Matching a wanted change in volume per atom within vanadium-doped crystals that contain oxygen

The task is to find, among 8 vanadium-doped crystals that contain oxygen, one with a change in volume per atom of 0.568 % (within 0.080 %). Candidates are calculated one by one using HSE06 in the unnamed plane-wave code.

We have the distance to the site's neighbours for all candidates from earlier calculations. They are listed here.

\begin{tabular}{lrrr}
\hline
candidate & crystal structure & defect & mean distance to neighbours (Å) \\
\hline
Ta2O5 & Cmmm & V-doped, cell of 28 atoms & 1.9179 \\
PbTiO3 & P4mm & V-doped, cell of 40 atoms & 1.9021 \\
BaZrO3 & I4/mcm & V-doped, cell of 40 atoms & 1.9843 \\
ZrO2 & P2\_1/c & V-doped, cell of 24 atoms & 2.1232 \\
HfO2 & P4\_2/nmc & V-doped, cell of 48 atoms & 1.8128 \\
NbGaO4 & P2/c & V-doped, cell of 48 atoms & 1.9082 \\
Nb2O5 & C2/c & V-doped, cell of 28 atoms & 1.9207 \\
NiO & R-3m & V-doped, cell of 52 atoms & 2.1308 \\
\hline
\end{tabular}

Among vanadium-doped crystals that contain oxygen, a larger distance to the site's neighbours has mostly gone with a smaller change in volume per atom in earlier results. That guides the choice here.

The search opens with V-doped NiO, whose change in volume per atom is 0.483 %. The value falls short, so we pick V-doped ZrO2, with a smaller distance to the site's neighbours of 2.1232 Å. Its result is -1.457 %. With V-doped ZrO2 the result moved further from the target, so the distance to the site's neighbours is only a rough guide. We continue. Since the result is too low, we turn to V-doped NbGaO4, which has a smaller distance to the site's neighbours (1.9082 Å). It gives -0.922 %. The last result sits below the target. Next comes V-doped HfO2, with its smaller distance to the site's neighbours of 1.8128 Å, and it gives 0.537 %. That fits the target of 0.568 %. The crystal is found after four runs.